The question here is which pressure brings the lattice parameter a of Ti2FeRuO6 (R3) to 4.7694 Å, within 0.0020 Å. I ran PBEsol in the unnamed plane-wave code to find it. The available runs cover 0, 1.5, 3 and 4.5 GPa and nothing in between.

My first calculation is at 0 GPa. It gives 4.7812 Å. With the value too high, I used what is known from physics: pressure usually shortens the lattice parameters. That pointed me to 1.5 GPa, and the run gave 4.7686 Å.

That is within the tolerance, so I ended the search here after two runs. Between the runs, the interpolated setting for exactly 4.7694 Å is about 1.40 GPa.